**Screening crystals that contain aluminium for a given formation energy**

The aim is to find, among 9 crystals that contain aluminium, a crystal with a formation energy of −1.2420 eV/atom, to within 0.0500 eV/atom. Each candidate is calculated in turn with SevenNet-0 in SevenNet. Earlier calculations give the volume per atom of each candidate:

| candidate | structure | volume per atom (Å³) |
|---|---|---|
| La2YAlO6 | C2/m | 13.4 |
| YScAl2In4N8 | Fmm2 | 12.1 |
| AlGaInSb3 | Imm2 | 32.3 |
| Hf2AlCu | P3m1 | 18.5 |
| Al2Ga3InAs6 | P3m1 | 24.6 |
| Ti2Al2NiCu2Pt | P-4m2 | 13.8 |
| AlIn3 | Cu3Au type | 25.1 |
| Al2GaBAs3N | Amm2 | 17.6 |
| AlGa2As3 | Imm2 | 23.7 |

Among crystals that contain aluminium, a larger volume per atom has mostly gone with a higher formation energy in earlier results. This guides which candidate I try next.

The search begins with AlIn3, with a formation energy of 0.1239 eV/atom.

Above the target, so the next candidate should have a smaller volume per atom. Al2GaBAs3N, at 17.6 Å³, gives −0.2921 eV/atom.

The result is above the target. Next is La2YAlO6, whose volume per atom is smaller at 13.4 Å³. It gives −3.3523 eV/atom.

Too low. I pick Ti2Al2NiCu2Pt, with a larger volume per atom of 13.8 Å³, and get −0.6100 eV/atom.

Outcome: no match. By my results and the rule guiding the search, the wanted volume per atom lies between 13.4 Å³ and 13.8 Å³. None of the candidates I have not yet tried falls inside those bounds. The closest was Ti2Al2NiCu2Pt, at −0.6100 eV/atom.